Out of 14 films with (11-20) faces, which one has an ionisation energy of 5.820 eV within 0.050 eV? Candidates are calculated one at a time with HSE06@PBE in GPAW to answer this. The geometries used here come from an earlier relaxation with PBEsol.

Here are the values of band gap for the candidates, all from earlier calculations:

```
candidate         crystal structure                    film  band gap (eV)
Cs2BrCl(11-20)                 R-3m                  10.0 Å          5.102
ZrSiC2(11-20)                P6_3mc                   8.2 Å          1.657
MgZn2Te3(11-20)                P3m1                   8.7 Å          2.842
GaAlN2(11-20)                     –  8 Å, Ga at the surface          3.427
AlGa2SbP2(11-20)                  –  8 Å, Sb at the surface          1.466
SiC(11-20)                 wurtzite        10.8 Å, H-capped          3.751
GaInP2(11-20)                  P3m1                   8.0 Å          2.334
Zn3Te2Se(11-20)                P3m1                   4.2 Å          3.265
Ga3AsP2(11-20)                 P3m1                   7.8 Å          1.769
GaAlAs2(11-20)                  R3m                  16.0 Å          1.542
ZnSe(11-20)                wurtzite                   7.9 Å          3.178
In2AsP(11-20)                  P3m1                   4.2 Å          2.484
CdHgS2(11-20)                   R3m                   4.1 Å          2.486
Zn4TeSe2S(11-20)               P3m1                   4.0 Å          3.800
```

The choice of candidates is guided by earlier results for films with (11-20) faces, in which a larger band gap has mostly gone together with a higher ionisation energy. For the first candidate, MgZn2Te3(11-20), the calculated ionisation energy is 5.888 eV. That is too high, so the next candidate should have a band gap that is smaller: CdHgS2(11-20), with 2.486 eV. It gives 6.319 eV. The result for CdHgS2(11-20) moved away from the target, against the rule of thumb, so the band gap is evidently not all that matters. The search continues regardless. As the result lies above the target, the search continues with ZrSiC2(11-20), where the band gap is smaller at 1.657 eV, and obtains 4.015 eV. From a straight line through the last two points, the target should lie at a band gap of around 2.306 eV. GaInP2(11-20), at 2.334 eV, is the closest of those left and gives 5.822 eV. This is the one we were after, which ends the search after four runs.